At what biaxial strain in the (010) plane does the density of TiNbV2O8 (C2/m) come to 4.626 g/cm³, within 0.010 g/cm³? To find out, calculations were run with PBE in VASP. Calculations are available only at the settings 0, +0.8, +1.6 and +2.4 %.

The search begins at 0 %, where the result is 4.756 g/cm³. The value so far is too high. Since stretching a crystal usually lowers its density, the next run used +0.8 %, which gave 4.703 g/cm³.

A straight line fitted to the previous two runs crosses the target at about +1.96 %. The next calculation uses the closest available setting, +1.6 %, and yields 4.650 g/cm³. The value moved toward the target without reaching it. Continuing in the same direction, a run at +2.4 % gives 4.596 g/cm³. Between the neighbouring settings +1.6 % and +2.4 %, the result passes the target of 4.626 g/cm³, but neither setting gives a value within the tolerance. The closest result, 4.650 g/cm³, belongs to +1.6 %. A linear estimate between the two puts the target at about +1.96 %.